# Which pressure gives SrCaTiSnO6 (Pmmm) the wanted change in volume per atom

I want to know at which pressure the change in volume per atom of SrCaTiSnO6 (Pmmm) reaches -3.9 %, within 0.2 %. I answer this with PBEsol calculations in GPAW. The available runs cover 2.5, 5, 7.5 and 10 GPa and nothing in between.

Starting at 2.5 GPa, I obtain -1.4 %. My first run used a setting at one end of the available range, and the value came out too high. That left only the settings on one side. I ran 5 GPa next, and it gave -2.7 %.

A straight line through the last two runs reaches the target at about 7.3 GPa. The nearest setting available is 7.5 GPa, which gives -3.9 %. That is within the tolerance, so I ended the search here after three runs.

All runs described above are listed below in the order I made them.

\begin{tabular}{lr}
\hline
pressure (GPa) & change in volume (\%) \\
\hline
2.5 & -1.4 \\
5 & -2.7 \\
7.5 & -3.9 \\
\hline
\end{tabular}